I used PET-MAD-S 1.6 in UPET to find which of 14 crystals that contain nitrogen reaches a shear modulus of 141.98 GPa. The tolerance was 5.00 GPa, and each run covered one candidate. Each candidate's formation energy is known from earlier calculations, as follows:

```
candidate    structure  formation energy (eV/atom)
TaNb4C3N2         Amm2                       -0.81
In3BN4           P-43m                       -0.10
Al4B2P5N            P1                       -0.56
Zr2TiMoN4         P2/m                       -1.52
Al7GaP4N4           P1                       -0.85
Sc2AlN3         P4/mmm                       -1.85
HfSiGe3SnN8         Pm                       -0.46
YScAl2N4            Pm                       -1.57
TaMo2CN2         P-6m2                       -0.68
Al3Ga2As3N2        R3m                       -0.41
YGa2InN4          P3m1                       -0.66
Ga5Sb4N            I-4                       -0.15
Ti4WC2N3           R3m                       -1.31
Sc3InN4           R-3m                       -1.65
```

For crystals that contain nitrogen, earlier results link the two properties in opposite directions. Those with a higher formation energy mostly have a lower shear modulus. I picked candidates on that basis.

1. The first candidate is YGa2InN4. Its shear modulus comes out as 37.09 GPa.
2. That is too low. So the next candidate has a lower formation energy: Sc2AlN3, at -1.85 eV/atom. It gives 176.60 GPa.
3. The last two results, on a straight line, reach the target at a formation energy near -1.55 eV/atom. Among the candidates left, YScAl2N4 is nearest with -1.57 eV/atom. It comes out at 56.39 GPa.
4. The linear estimate from the last two results points to a formation energy near -1.77 eV/atom. The closest remaining candidate is Sc3InN4, with -1.65 eV/atom. Its result is 137.64 GPa.

This is the one. The search among the crystals stops here.